### Target maximum atomic spin moment among films with (110) faces

Among 10 films with (110) faces, one with a maximum atomic spin moment of 0.8 μB, within 0.1 μB, is sought. Candidates are calculated one at a time with WC in GPAW 26.7.0. All calculations use structures relaxed earlier with PBEsol.

Earlier calculations give the following values of density of states near the Fermi level for the candidates:

| candidate | crystal structure | film | DOS within 0.2 eV of the Fermi level (states/eV per atom) |
|---|---|---|---|
| MnFe3(110) | P4/mmm | 7.8 Å | 1.2 |
| FeCo(110) | – | 8 Å, Fe at the surface | 0.8 |
| TiFeRu2(110) | – | 9 Å, Fe at the surface | 0.8 |
| MnCoNiPd(110) | Pmm2 | 8.5 Å | 1.0 |
| FeRu2Sn(110) | Heusler | 8.7 Å | 1.0 |
| FeCo2Ru(110) | – | 8 Å, Ru at the surface | 1.0 |
| MnFeCo2(110) | – | 8 Å, Mn at the surface | 0.8 |
| Co(110) | fcc | 8.6 Å | 1.1 |
| MnCo3(110) | P4/mmm | 3.9 Å | 0.9 |
| Ni(110) | fcc | 7.3 Å | 1.7 |

For films with (110) faces, earlier results link a higher density of states near the Fermi level mostly to a smaller maximum atomic spin moment. The search uses this to choose candidates.

1. Starting with FeRu2Sn(110) gives 2.9 μB.
2. The result is too high, so Ni(110) follows, with a higher density of states near the Fermi level of 1.7 states/eV per atom. It yields 0.8 μB.

With the result inside the tolerance of the target, this crystal is the one sought. The search took two runs.